# Determination of the strain along [001] under uniaxial stress that gives Si2Ge (I-4m2) a prescribed transverse strain

For Si2Ge (I-4m2), the strain along [001] under uniaxial stress is sought at which the transverse strain equals −0.549 %, within 0.060 %. Calculations with PBEsol, carried out in GPAW 26.7.0, provide the answer. Calculations can be performed only at the following settings: -2, -1, +1 and +2 %.

The initial run is made at −2 %. It gives 0.588 %. The value obtained so far is too high. Since a crystal that is stretched in one direction usually shrinks across it, the next run is made at +1 %, which gives −0.278 %. A straight line through the last two runs reaches the target at about +1.9 %. The nearest available setting is +2 %, which gives −0.542 %. It agrees with the target of −0.549 % within the tolerance, which concludes the search.